### Finding the strain along [111] under uniaxial stress at which PbSe (rock salt) has the desired mean nearest-neighbour distance

This search concerns PbSe (rock salt): which strain along [111] under uniaxial stress brings its mean nearest-neighbour distance to 3.0833 Å, within 0.0007 Å? Each run is a calculation with r2SCAN in the unnamed code. The available settings are limited to -3.6, -2.4, -1.2 and 0 %, and no runs can be made at other values.

The initial run at −1.2 % gives a value of 3.0851 Å.

The value obtained is too high. Physically, stretching a crystal usually moves its atoms apart. The search accordingly proceeds to −3.6 %, with a result of 3.0789 Å.

The last two runs, joined by a straight line, point to about −1.9 %. At −2.4 %, the nearest setting available, the result is 3.0818 Å.

Since −2.4 % and −1.2 % are neighbours among the available settings and bracket the target of 3.0833 Å without either meeting the tolerance, no suitable setting exists. The better of the pair is −2.4 %, which gives 3.0818 Å. A linear fit between the two results puts the crossing at about −1.9 %.